### Finding the biaxial strain in the (001) plane that gives Li6MoSiO8 (Pm) the density I want

The question is at which biaxial strain in the (001) plane the density of Li6MoSiO8 (Pm) reaches 2.81 g/cm³, within 0.01 g/cm³, and PBE calculations in VASP are used to find it. The choice is restricted to -1.5, 0, +1.5 and +3 %, since those are the only settings at which runs can be made.

A first calculation at -1.5 % comes out at 2.87 g/cm³. At this point the result is too high. We know that stretching a crystal usually lowers its density, so the search moves to +1.5 %, and that run gives 2.75 g/cm³. A linear estimate from the last two results points to roughly 0.0 %. Running at 0 %, the nearest setting to that, gives 2.81 g/cm³. That falls within the tolerance, so no further runs are needed.

The table below lists every run from the steps above, in the order they were carried out.

| strain (%) | density (g/cm³) |
|---|---|
| -1.5 | 2.87 |
| 1.5 | 2.75 |
| 0 | 2.81 |